Finding a crystal with a wanted mean nearest-neighbour distance among crystals of three elements

The task is to find which of 14 crystals of three elements comes to a mean nearest-neighbour distance of 1.926 Å, allowing 0.030 Å. The candidates are calculated with PBE in VASP, one at a time. Before the search starts, the mean atomic mass of each candidate is known. The values are given below.

| candidate | mean atomic mass (u) |
|---|---|
| FeNi3Pt4 (P-4m2) | 126.5 |
| In2Ni3Au (P-3m1) | 100.4 |
| Zn2SnO3 (Imm2) | 49.6 |
| Mg4As2S (P3m1) | 39.9 |
| Al3Ga2P5 (I-4m2) | 37.5 |
| Cd4SeS3 (Pmm2) | 78.1 |
| CaOsSe3 (I4/mcm) | 93.4 |
| Y3ScO6 (P-3m1) | 40.8 |
| FeBO3 (R-3c) | 22.9 |
| Si2SnS6 (C2) | 40.8 |
| MnCuS2 (R-3m) | 45.7 |
| Ge3Sn8C3 (Cm) | 86.0 |
| GaAlN2 (F-43m) | 31.2 |
| BaSnO3 (P6_3/mmc) | 60.8 |

Among crystals of three elements, a higher mean atomic mass has mostly been found together with a larger mean nearest-neighbour distance in earlier results, so this helped decide which candidate to try next. For the first candidate, Y3ScO6, the calculated mean nearest-neighbour distance is 2.211 Å. The result lies above the target, so FeBO3 is tried next, as its mean atomic mass is lower (22.9 u). It gives 1.522 Å. A straight line through the two latest results points to a mean atomic mass near 33.4 u. The remaining candidate closest to this is GaAlN2 (31.2 u). The calculation yields 1.921 Å. This is within the tolerance of the target, so this crystal is the one that was looked for.